## Searching among crystals of 5 elements for a crystal with a given band gap

Problem: which of 10 crystals of 5 elements has a band gap of 2.045 eV, within 0.100 eV? I calculate the band gap with PBEsol in FLEUR, one candidate at a time. I took the crystal structures from earlier relaxations with PBE. Known in advance is the mean atomic mass of each candidate, as follows.

| candidate | structure | mean atomic mass (u) |
|---|---|---|
| Ge3SnTe2SeS | Pm | 87.9 |
| HfTa2NbCo6Ge2 | P3m1 | 94.3 |
| KLaZrTiO6 | P2/m | 41.3 |
| MgZnSiGeO6 | R3 | 28.6 |
| CsRbKScH6 | F-43m | 30.8 |
| Fe2Co2Ni2PdPt | R3m | 81.1 |
| Al2In2SbAs2P | Pm | 73.3 |
| Zr4HfTaNbN7 | Cm | 65.4 |
| HfTa2NbAl2Co6 | P3m1 | 86.7 |
| MgSc4ZnN4F4 | F-43m | 28.7 |

Earlier results for crystals of 5 elements show that those with a higher mean atomic mass mostly have a smaller band gap. I use this to choose the next candidate. For Al2In2SbAs2P, my first candidate, I obtain 0.241 eV. The value is too low, so the next candidate is KLaZrTiO6, with a lower mean atomic mass of 41.3 u. It yields 2.067 eV. The result is within the tolerance, so this is the crystal I wanted.